### Si3Ge3N8 (R-3m): setting the density through the choice of share of Si replaced by Sn

The aim was a density of 5.24 g/cm³ for Si3Ge3N8 (R-3m), to within 0.08 g/cm³, by adjusting the share of Si replaced by Sn. The calculations used PBE in the unnamed code. The available settings are limited to 0, 33.3, 66.7 and 100 %, so the answer has to be taken from among these.

At 66.7 %, the calculation gives 6.40 g/cm³. Too high, but with only one run the direction is unknown. A run at 0 % gave 5.27 g/cm³. The result is within the tolerance, which ends the search after two runs.